### A screen of films that contain molybdenum for a chosen density of states near the Fermi level

Among 12 films that contain molybdenum, we look for a density of states near the Fermi level of 0.756 states/eV per atom within 0.030 states/eV per atom. Candidates are run one after another with PBE in Quantum ESPRESSO. For each candidate, the mean nearest-neighbour distance from earlier calculations is as follows.

| candidate | crystal structure | film | mean nearest-neighbour distance (Å) |
|---|---|---|---|
| TaW2Mo2(110) | I4/mmm | 9.0 Å | 2.6730 |
| MoGe2(101) | I4/mmm | 9.3 Å | 2.6539 |
| TiMoC2(001) | – | 9 Å, Mo at the surface | 2.0651 |
| W6Mo(11-20) | R-3 | 11.9 Å | 2.6482 |
| WMo(100) | Cmmm | 6.4 Å | 2.6085 |
| Nb2WMo(010) | Cmm2 | 4.6 Å | 2.6469 |
| Ta2WMo3(100) | – | 10 Å, W at the surface | 2.6711 |
| WMo3N2(010) | Imm2 | 6.4 Å | 2.0814 |
| RbRuMoAs2(100) | I-4m2 | 5.8 Å | 2.7091 |
| HfMoN2(11-20) | P-6m2 | 7.4 Å | 2.1179 |
| MoN(11-20) | P6_3/mmc | 4.3 Å | 2.0701 |
| MoSiGe(010) | P2_1/m | 3.4 Å | 2.4702 |

For films that contain molybdenum, earlier results mostly pair a larger mean nearest-neighbour distance with a higher density of states near the Fermi level. Candidates are picked with this in mind. For W6Mo(11-20), the first candidate, the result is 0.681 states/eV per atom. Below target, so we choose a larger mean nearest-neighbour distance. RbRuMoAs2(100) (2.7091 Å) gives 1.098 states/eV per atom. The linear estimate from the last two results is a mean nearest-neighbour distance of about 2.6592 Å. MoGe2(101), with 2.6539 Å, is nearest among those left and gives 0.571 states/eV per atom. A straight line through the last two results puts the target at a mean nearest-neighbour distance of about 2.6733 Å. Of the candidates left, TaW2Mo2(110) comes nearest with 2.6730 Å, and it gives 0.751 states/eV per atom. The search is therefore over: this crystal meets 0.756 states/eV per atom.